Selection from crystals of space group P4/nmm by shear modulus

Which of 12 crystals of space group P4/nmm has a shear modulus of 36 GPa, within 2 GPa? The shear modulus is calculated for one candidate at a time with PET-MAD-S 1.6 in UPET 0.3.1.

Candidates and their volume per atom, from prior calculations:

```
candidate  volume per atom (Å³)
VWN                        11.0
PdMoGe                     15.7
ZrWN                       14.2
RbZnBi                     33.1
NaCdSi                     23.1
NaMgP                      21.2
CaHgF4                     13.9
CaCd3Si                    22.8
BaCdBiF                    27.0
ZrPdPb2                    22.5
LaTeF                      23.8
BaClF                      23.5
```

The choice follows a trend seen in earlier results for crystals of space group P4/nmm: where the volume per atom is larger, the shear modulus is mostly lower. Starting with BaCdBiF gives a shear modulus of 17 GPa. The result falls short of the target. Next is a crystal with a smaller volume per atom, NaCdSi (23.1 Å³), which gives 14 GPa. NaCdSi does not follow the rule of thumb: its result moved away from the target. Other factors besides volume per atom play a part. To bring the value up, NaMgP is taken next, with a smaller volume per atom of 21.2 Å³. It gives 37 GPa. It matches the target of 36 GPa. Search complete after three runs.